# Matching a required formation energy among crystals of space group P3m1 that contain nitrogen

Among 12 crystals of space group P3m1 that contain nitrogen, one with a formation energy of −0.170 eV/atom to within 0.030 eV/atom is sought. Each candidate in turn is calculated with PBEsol in Quantum ESPRESSO. The table below lists the volume per atom of each candidate, taken from calculations made earlier.

\begin{tabular}{lr}
\hline
candidate & volume per atom (Å³) \\
\hline
Ga4InBN6 & 11.12 \\
TiTaN2 & 12.30 \\
AlIn5N6 & 14.56 \\
Nb4VRuN6 & 10.03 \\
GaIn3N4 & 14.39 \\
Ga3SbN2 & 16.01 \\
TaVN & 11.81 \\
In3P2N & 21.83 \\
TaWN & 12.64 \\
VWCN & 9.49 \\
Al5BP2N4 & 12.11 \\
Ta3Nb3CN2 & 13.44 \\
\hline
\end{tabular}

Since earlier results for crystals of space group P3m1 that contain nitrogen mostly pair a larger volume per atom with a higher formation energy, the candidates are chosen accordingly.

For Al5BP2N4, the first candidate, the calculated formation energy is −0.951 eV/atom. The value falls short of the target, so the search moves to a larger volume per atom, taking In3P2N (21.83 Å³). Its result is 0.001 eV/atom. The value exceeds the target, so the search moves to a smaller volume per atom, taking Ga3SbN2 (16.01 Å³). Its result is −0.279 eV/atom. Taken together, the results and the rule that guided the search place the wanted crystal at a volume per atom between 16.01 Å³ and 21.83 Å³. None of the candidates not yet computed falls in this interval, so the search ends without a match. The closest result is that of Ga3SbN2, at −0.279 eV/atom.